## The longitudinal speed of sound of crystals of space group R-3m that contain sulfur: locating a crystal with a wanted value

The question is which of 10 crystals of space group R-3m that contain sulfur has a longitudinal speed of sound of 3.839 km/s, within 0.080 km/s. It is answered by calculating the longitudinal speed of sound of the candidates one by one, with PET-OMAD-S in UPET. Before the search is started, the known values of mean nearest-neighbour distance for the candidates are listed, taken from earlier calculations.

\begin{tabular}{lr}
\hline
candidate & mean nearest-neighbour distance (Å) \\
\hline
LiSbS2 & 2.69 \\
NaYS2 & 2.77 \\
LiMoS2 & 2.46 \\
KBiS2 & 2.92 \\
Sn4TeS3 & 2.91 \\
Pb2TeS & 3.04 \\
Ge2TeS & 2.77 \\
CsYS2 & 2.91 \\
Sn2TeS & 2.96 \\
SiPb3S8 & 2.47 \\
\hline
\end{tabular}

In earlier results for crystals of space group R-3m that contain sulfur, crystals with a larger mean nearest-neighbour distance mostly showed a lower longitudinal speed of sound. Candidates are therefore picked with this trend in mind.

1. The first candidate is CsYS2, for which a longitudinal speed of sound of 4.324 km/s is obtained.
2. This result is too high, so a crystal with a larger mean nearest-neighbour distance is chosen next: Pb2TeS, whose mean nearest-neighbour distance is 3.04 Å. It gives 3.123 km/s.
3. A straight line through the last two results puts the target at a mean nearest-neighbour distance of about 2.96 Å. Of the remaining candidates, Sn2TeS comes nearest, with 2.96 Å, and gives 3.724 km/s.
4. From the last two results, a straight line suggests a mean nearest-neighbour distance of about 2.94 Å. The candidate closest to this is KBiS2, with 2.92 Å, and a value of 3.848 km/s is found.

With this crystal the target is reached, so no further candidates need to be calculated.